# Share of As replaced by P as a control on the lattice parameter a of GaAlAs2 (Pmc2_1)

This section traces a search for the share of As replaced by P at which the lattice parameter a of GaAlAs2 (Pmc2_1) equals 3.87 Å, within 0.01 Å, based on LDA calculations performed in GPAW. Calculations are available only at the following settings: 0, 25, 50, 75 and 100 %.

The first run, at 0 %, gives 3.98 Å. With the extreme setting already giving too high a value, the search can only proceed in one direction. The next run therefore uses 50 %, and the value it gives is 3.90 Å. The last two runs, joined by a straight line, point to roughly 69 %. At 75 %, the closest setting available, the value is 3.87 Å. That result is close enough to the target, so no further runs are needed. In total the search took three runs.